Question: at which biaxial strain in the (100) plane does the volume per atom of Co2NiPd (P2_1/m) reach 12.22 Å³, within 0.02 Å³? Calculations with PET-OMat-S in UPET are used to find out. The available settings are -1, 0, +1 and +2 %, and no others can be run.

Run 1, at 0 %, yields 12.06 Å³. Current value too low. As stretching a crystal usually gives it more volume, +1 % is the setting to try now. It gives 12.21 Å³. That is within the tolerance of the target, so the search stops here.